**Setting strain along [010] under uniaxial stress for a target density in LaLuO3 (C2/m)**

Which strain along [010] under uniaxial stress gives LaLuO3 (C2/m) a density of 8.088 g/cm³? The tolerance is 0.005 g/cm³. Runs with MACE-MPA-0 in MACE settle this. The permitted settings are -1.5, -0.75, 0, +0.75 and +1.5 %. Runs at other settings are not possible.

Run one is at 0 %. It gives 8.121 g/cm³.

It is known that stretching a crystal usually lowers its density. The value reached so far is too high. The next run therefore uses +0.75 %. Its result is 8.098 g/cm³.

The last step fell short. Going on to +1.5 % gives 8.075 g/cm³.

No available setting meets the target of 8.088 g/cm³. The two neighbouring settings +0.75 % and +1.5 % bracket it. Both results fall outside the tolerance. The nearest is +0.75 %, which gives 8.098 g/cm³. Linear interpolation puts the target near +1.08 %.